We have 12 crystals that contain aluminium and want the one with an estimated Vickers hardness of 2.59 GPa, allowing 0.10 GPa. The estimated Vickers hardness is calculated with SevenNet-l3i5 in SevenNet 0.13.0 for one candidate at a time. The following table shows the formation energy for all candidates, known from earlier calculations.

```
candidate       structure  formation energy (eV/atom)
Al3GaIn2Sb3As3         Cm                      -0.235
Al5GaSbAs5             Pm                      -0.408
AlGaIn4As5P            Cm                      -0.296
Al4In4SbAs3P4          Cm                      -0.342
AlIn5P6                Cm                      -0.297
AlGa3Sb3P            P3m1                      -0.161
Al2GaBAs4              Cm                      -0.215
Al3InSb3As            R3m                      -0.194
AlGa3In2Sb6            Cm                      -0.125
AlInSbP              P3m1                      -0.244
Al2In4As3P3          P3m1                      -0.314
Al5GaPN5               Cm                      -0.999
```

To choose the next candidate, we use a trend seen in earlier results for crystals that contain aluminium: those with a higher formation energy mostly have a lower estimated Vickers hardness.

Our first run is for Al3GaIn2Sb3As3, which gives 3.12 GPa. That is too high, so the next candidate should have a higher formation energy: Al3InSb3As, with -0.194 eV/atom. It gives 2.57 GPa. This is within the tolerance, so this crystal is the one we were looking for.